Here 8 crystals that contain magnesium are searched for a volume per atom of 24.9 Å³, within 0.6 Å³. HSE12 runs in the unnamed plane-wave code take them one after another.

Each candidate comes with a known mean atomic mass, as follows:

```
candidate  structure  mean atomic mass (u)
Mg2VO3          C2/m                 24.59
Mg6TeSe5        C2/m                 55.69
Mg6Te5Se        C2/m                 71.90
Mg3Te2Se        Immm                 67.85
MgTe       rock salt                 75.95
MgSe       rock salt                 51.64
Mg2TaO3        P-3m1                 46.26
Mg2NbO3        P-3m1                 31.59
```

The choice rests on earlier results for crystals that contain magnesium. There, the volume per atom is mostly larger where the mean atomic mass is higher.

Starting with Mg3Te2Se gives 24.1 Å³. The last result is below the target, so the search moves to a higher mean atomic mass. Mg6Te5Se, with 71.90 u, gives 25.1 Å³. With this result, the crystal sought is identified.